Which of 15 crystals that contain lithium has a minimum direct gap of 2.890 eV, within 0.200 eV? The minimum direct gap is calculated with r2SCAN in the unnamed code, one candidate at a time. Geometries were taken from a prior relaxation with PBEsol. The candidates and their known mean atomic masses are:

| candidate | mean atomic mass (u) |
|---|---|
| LiAlO2 (R-3m) | 16 |
| LiPSO (P3m1) | 21 |
| Li4Zn2SiGeO8 (Pm) | 24 |
| Li4Cd2SiGeO8 (Pm) | 30 |
| Li3PS4 (I-42m) | 23 |
| Li4Mg2SiGeO8 (Pm) | 19 |
| Li4Hg2SiGeO8 (Pm) | 41 |
| Na2LiCuSe2 (P-6m2) | 46 |
| LiMg6GaO8 (P4/mmm) | 22 |
| Li12Au4SO11 (Amm2) | 39 |
| LiTaP3HO10 (C2) | 28 |
| LiTaO3 (R-3c) | 47 |
| Li7NbO6 (R3) | 17 |
| Li3Ag2F5 (Immm) | 33 |
| Li3SbO4 (I4/mmm) | 26 |

Among crystals that contain lithium, a higher mean atomic mass has mostly gone with a smaller minimum direct gap in earlier results. The search uses this to pick the next candidate.

First, LiTaP3HO10 is calculated: 0.769 eV.

Since the value is below the target, LiAlO2 is chosen for its lower mean atomic mass of 16 u. Its result is 7.500 eV.

A straight line through the last two points suggests a mean atomic mass of about 24 u, so Li4Zn2SiGeO8, with 24 u, is next. It gives 4.201 eV.

By a straight line through the two latest results, the target lies near a mean atomic mass of 27 u. The nearest remaining candidate is Li3SbO4, with 26 u, which gives 2.916 eV.

The crystal matches the target of 2.890 eV. The search ends after four runs.